We sought the share of Bi replaced by Sb at which the lattice parameter c of InBi (P4/nmm) reached 4.896 Å to within 0.007 Å, using PBEsol calculations in VASP. The available runs covered 0, 25, 50, 75 and 100 % and no other settings.

Starting at 50 %, we obtained 4.849 Å. As the value was too low and the direction unclear, we made a second run at 75 %. The result was 4.819 Å.

Following a straight line through the previous two runs to about 11 %, we ran at the nearest setting, 0 %, and obtained 4.899 Å. It was within the tolerance, so the search stopped there.

The table below lists all runs described above, in the order in which they were made.

```
share replaced (%)  c (Å)
50                  4.849
75                  4.819
0                   4.899
```